Target: mean nearest-neighbour distance of Ga5In3TeSe7 (Cm) at 2.527 Å ± 0.001 Å. Variable: biaxial strain in the (100) plane. Method MACE-MPA-0+D3(BJ), program MACE. Runs are available only at 0, +0.8, +1.6 and +2.4 %.

Start at +1.6 %. Result: 2.533 Å.

The result is too high, and stretching a crystal usually moves its atoms apart. That points to +0.8 %, which was run next and gives 2.527 Å. The result is close enough to 2.527 Å. Search ends.